The maximum zone-centre phonon frequency without LO shift of crystals that contain scandium: a screening study

To identify which of 11 crystals that contain scandium has a maximum zone-centre phonon frequency without LO shift of 213 cm⁻¹, within 20 cm⁻¹, candidates are calculated singly with PET-OMat-S in UPET 0.3.1.

Previously calculated values of volume per atom are as follows.

```
candidate   structure  volume per atom (Å³)
Sc3Ga5N8         P3m1                 12.87
La3ScAl2O9     P4/mmm                 11.91
Li2ScInI6       Fm-3m                 46.56
ScPd7As2       I4/mmm                 16.73
YSc6InN8         C2/m                 12.15
Sc2GaN3          Immm                 11.03
ScHfGaAu        F-43m                 19.39
Sc2AlInN4        C2/m                 11.15
ScAlIn4N6        P3m1                 14.91
ScCd2AsO6      P4/mmm                 12.08
ScNbSi4          F222                 15.52
```

Among crystals that contain scandium, those with a larger volume per atom have mostly had a lower maximum zone-centre phonon frequency without LO shift in earlier results, and the search uses this as a guide.

The search starts with Li2ScInI6, which gives 186 cm⁻¹.

Too low. Moving to a smaller volume per atom, the next candidate is ScPd7As2 (16.73 Å³), with a result of 225 cm⁻¹.

This crystal therefore meets the criterion, and the search stops after two runs.